### Which strain along [001] under uniaxial stress gives BaTe (rock salt) the wanted static permittivity

For BaTe (rock salt), we vary the strain along [001] under uniaxial stress and calculate the static permittivity with PBEsol in VASP until it meets 14.08, within 0.06. We can run calculations only at 0, +1.2, +2.4 and +3.6 %.

Starting at 0 %, the calculation gives 12.79. Because the first run already sits at an extreme setting and its value is too low, the search can only move in one direction. The next run takes +1.2 % and yields 13.02.

Continuing in the same direction, we run at +2.4 %, which returns 13.42. A linear estimate from the last two runs puts the target near +4.4 %. We run at +3.6 %, the closest available setting, and obtain 14.06. The result matches the target of 14.08 within the tolerance, and the search stops after four runs.